Finding the right biaxial strain in the (010) plane for the mean nearest-neighbour distance of W3MoSe8 (Imm2)

The question was at which biaxial strain in the (010) plane the mean nearest-neighbour distance of W3MoSe8 (Imm2) reaches 2.517 Å, to within 0.001 Å. I've tried to answer it with GFN1-xTB calculations in tblite. The calculations can only be run at -2.25, -1.5, -0.75 and 0 %.

A first calculation at 0 % came out at 2.526 Å. So far the value had come out too high. As stretching a crystal usually moves its atoms apart, the sensible next step was -1.5 %, and that run gave 2.517 Å. That falls within the tolerance, so no further runs were needed.